Question: which of 12 crystals that contain carbon has a transverse speed of sound of 5.50 km/s, within 0.10 km/s? We calculate the transverse speed of sound one candidate at a time, using r2SCAN in the unnamed code. The volume per atom of every candidate is already known from earlier calculations. Here they are.

```
candidate	structure	volume per atom (Å³)
CdCO3	R-3c	11.495
HfTiC2	P4/nmm	11.404
HfC	rock salt	12.491
VWC	Pmn2_1	11.594
MoC	NiAs type	10.452
ThIn4C4	I4/m	16.370
MoC	WC type	10.341
TaW2MoC4	Pmm2	10.649
TiVMoC2	R3m	11.116
TiNbMoC2	R3m	12.160
HfTaNb2C4	I-4m2	11.481
TiNb2SiC4	P3m1	12.930
```

We pick candidates using earlier results for crystals that contain carbon. In that group, a larger volume per atom mostly means a lower transverse speed of sound.

First up is VWC, with a transverse speed of sound of 3.73 km/s. The result is below the target. The next candidate should have a smaller volume per atom. We take MoC (WC type), whose volume per atom is 10.341 Å³, and get 5.43 km/s. This crystal meets the target of 5.50 km/s within the tolerance. We stop here, after two runs.